We look among 11 crystals of space group Pmmm for one with a mean nearest-neighbour distance of 2.0182 Å, within 0.0400 Å. Each candidate is calculated separately with r2SCAN in VASP. As a guide we use the mean atomic mass, known for all candidates and listed below.

| candidate | mean atomic mass (u) |
|---|---|
| GeSnO4 | 42.6 |
| Cr3AlB4 | 28.3 |
| SrCaAsCl | 59.5 |
| SnSiO4 | 35.1 |
| TiSiO4 | 23.3 |
| Ti2V2PdSi3 | 48.5 |
| ZrSiGeSnO8 | 36.6 |
| Al4NiCu2Pt | 61.1 |
| Sn2Pb2Te3Se | 139.2 |
| Ti3TaSi2Ge2 | 65.7 |
| HfTi3Si4 | 54.3 |

In earlier work on crystals of space group Pmmm, crystals with a higher mean atomic mass mostly had a larger mean nearest-neighbour distance. We rely on this trend, within crystals of space group Pmmm, to pick the next candidate. The first candidate is ZrSiGeSnO8, and its mean nearest-neighbour distance comes out as 1.9094 Å. With the value too low, the next choice is GeSnO4, which has a higher mean atomic mass of 42.6 u and gives 1.9474 Å. The result is below target, so Ti2V2PdSi3, with a higher mean atomic mass of 48.5 u, is next. It gives 2.5553 Å. After three runs, we can close the search without a hit. The results and the guiding rule place the wanted mean atomic mass between 42.6 u and 48.5 u, and no remaining candidate lies there. The nearest value we found belongs to GeSnO4, with 1.9474 Å.